# Finding the biaxial strain in the (0001) plane that gives Zn4SeS3 (P3m1) a chosen mean nearest-neighbour distance

The biaxial strain in the (0001) plane is varied for Zn4SeS3 (P3m1). The aim is a mean nearest-neighbour distance of 2.3621 Å, with a tolerance of 0.0007 Å. LAMMPS computes each run with Stillinger-Weber. The available settings are -2, -1, 0, +1 and +2 %. No others can be used.

The search begins at 0 %. This gives 2.3569 Å. The value so far is too low. We know that stretching a crystal usually moves its atoms apart. The next setting is therefore +1 %. It gives 2.3596 Å.

From the last two runs, a straight line gives about +1.9 %. We take +2 %, the nearest setting. It returns 2.3625 Å. This matches the target of 2.3621 Å within the tolerance. The search ends after three runs.